Goal: pick, from 10 crystals that contain nickel, a crystal with a density of 8.62 g/cm³ within 0.08 g/cm³. The density comes from PBEsol runs in the unnamed code, one candidate at a time. We have the mean atomic mass for all candidates in advance, as listed here.

```
candidate	structure	mean atomic mass (u)
NiSi	P2_13	43
MnNi3	Cu3Au type	58
NiMoP	P-62m	62
LaNiO3	R-3c	49
MgNi3C	Pm-3m	42
AlNi3	R-3m	51
La3Ni2O7	I4/mmm	54
Ni5Si2	Immm	50
Ni3CuN	Pm-3m	51
NiO	NiAs type	37
```

Among crystals that contain nickel, those with a higher mean atomic mass mostly have a higher density, according to earlier results. We use this to choose the next candidate.

The first calculation, for Ni5Si2, returns a density of 7.48 g/cm³.

To raise the value, we pick a crystal with a higher mean atomic mass, NiMoP at 62 u. It gives 8.58 g/cm³.

This crystal fits the target of 8.62 g/cm³, and the search stops here.